We search for the biaxial strain in the (0001) plane that brings the strain normal to the plane of HfSiC2 (P3m1) to -1.46 %, allowing 0.20 %, using PBE in VASP. We can run the calculation at -3, -1.5, +1.5 and +3 %, but not at any other setting.

The first run, at -1.5 %, gives 0.75 %. So far the result is too high. It is known that a crystal that is stretched in a plane usually gets thinner across it. This points to +3 % as the next setting, which yields -1.58 %. With this, the target is met and the search is complete. Exactly -1.46 % would occur at about +2.77 %, interpolated between the runs.